One at a time, candidates from 15 films with (001) faces are calculated with PBE in GPAW 26.7.0, until one shows a surface energy of 1.309 J/m² within 0.100 J/m².

For each candidate, the mean nearest-neighbour distance is already known from earlier calculations:

```
candidate        crystal structure    film  mean nearest-neighbour distance (Å)
ZrN(001)                 rock salt   4.6 Å                                2.233
Si2SnO6(001)                  C2/c   5.1 Å                                1.697
Ni2Cu3(001)                   C2/m   4.0 Å                                2.444
CuAuSn2(001)                  Pnnm   6.6 Å                                2.713
AlCu(001)                     Pmmn  15.5 Å                                2.567
CsAlBr4(001)                  Pnma  10.3 Å                                2.582
NaCl(001)                rock salt  14.0 Å                                2.820
MnGaGe(001)                 P4/nmm  17.6 Å                                2.579
Ta2VC3(001)                   Immm  18.6 Å                                2.154
Fe2CuAuBi2(001)              P-4m2   7.6 Å                                2.704
V4GaS8(001)                  F-43m   9.8 Å                                2.303
FeB(001)                      Pnma   8.0 Å                                1.918
MgF2(001)                     Pa-3   7.5 Å                                1.961
PtGe(001)                     Pnma  12.3 Å                                2.511
SrSnO3(001)                   Pnma  11.6 Å                                2.139
```

Earlier results for films with (001) faces show that those with a larger mean nearest-neighbour distance mostly have a lower surface energy. This guides the choice of the next candidate.

First, Si2SnO6(001) is calculated. Its surface energy is 1.430 J/m².

Too high, so FeB(001) is tried next, with a larger mean nearest-neighbour distance of 1.918 Å. Its result is 2.737 J/m².

This step, to FeB(001), went against the rule of thumb and away from the target. The mean nearest-neighbour distance is therefore not everything, and the search continues. Since the value is too high, the search turns to a larger mean nearest-neighbour distance, choosing Ni2Cu3(001) (2.444 Å). It gives 2.260 J/m².

The result is above the target. The next candidate, NaCl(001), has a larger mean nearest-neighbour distance of 2.820 Å and gives 0.141 J/m².

Joining the last two results with a straight line points to a mean nearest-neighbour distance of roughly 2.613 Å. Of those left, CsAlBr4(001), at 2.582 Å, is nearest. It gives 0.030 J/m².

The result for CsAlBr4(001) moved away from the target, against the rule of thumb, so the mean nearest-neighbour distance is not all that counts. The search continues. Since the value is too low, the search turns to a smaller mean nearest-neighbour distance, choosing AlCu(001) (2.567 Å). It gives 1.280 J/m².

This is the crystal the search was looking for, found after six runs.